The density of crystals of space group P-4m2: selecting a candidate with a desired value

Among 14 crystals of space group P-4m2, a crystal is sought with a density of 4.332 g/cm³, within a tolerance of 0.300 g/cm³. The density of each candidate is calculated in turn with PET-MAD-S 1.6, using UPET. For each candidate, the mean atomic mass is already available and is listed below.

| candidate | mean atomic mass (u) |
|---|---|
| In3AgSb2Te2 | 119 |
| SnPb3 | 185 |
| Y3Ge2F | 72 |
| Zn2TeS | 73 |
| LuTaO4 | 70 |
| AlInP2 | 51 |
| La3Sc3Hg2C2 | 98 |
| Al2GaInSb4 | 91 |
| Ni3Pt3Sn2 | 125 |
| Si3Ge | 39 |
| GaInP2 | 62 |
| Mg2CuAuSn2 | 91 |
| KTiCuN2 | 36 |
| MgHgSe2 | 96 |

Previous results for crystals of space group P-4m2 indicate that the density is mostly higher where the mean atomic mass is higher. This relation informs the selection. The first candidate is Zn2TeS, for which the density comes out as 5.057 g/cm³. Since the value exceeds the target, the next candidate should have a lower mean atomic mass. The choice falls on LuTaO4 (70 u), which gives 10.533 g/cm³. For LuTaO4, the value departs from the target rather than approaching it. This shows that the mean atomic mass is not all that matters, and further candidates are considered. Being too high, this value points to a crystal with a lower mean atomic mass. KTiCuN2, with 36 u, is calculated next and gives 3.706 g/cm³. A straight line through the preceding two results meets the target at a mean atomic mass of approximately 39 u. The candidate closest to this is Si3Ge, with 39 u, and it yields 3.138 g/cm³. Against the expected tendency, Si3Ge lies further from the target than before. The mean atomic mass evidently does not determine the outcome on its own, and the search proceeds. Being too low, this value points to a crystal with a higher mean atomic mass. AlInP2, with 51 u, is calculated next and gives 3.683 g/cm³. The last two results, joined by a straight line, point to a mean atomic mass of about 65 u. This is best matched among the remaining candidates by GaInP2 (62 u), for which the value is 4.475 g/cm³. Accordingly, this is the crystal that was looked for, and no further candidates need be examined.